In this example we search for a value of the pressure. At that value, the mean nearest-neighbour distance of Cd (hcp) should be 2.925 Å, give or take 0.002 Å. We use r2SCAN in GPAW 26.7.0 for every run. Keep in mind that only a few settings are available. They are 0, 1, 2 and 3 GPa.

Our starting point is 2 GPa. There the calculation gives 2.931 Å. The current value is too high. Here the physics helps, since pressure usually brings the atoms closer together. The next setting is therefore 3 GPa. It gives 2.921 Å. The search ends without a match. The target is 2.925 Å. It lies between the results for 2 GPa and 3 GPa, which are neighbouring settings. Neither result is within the tolerance. 3 GPa comes closest, with 2.921 Å. By linear interpolation, the target would be reached at about 2.6 GPa.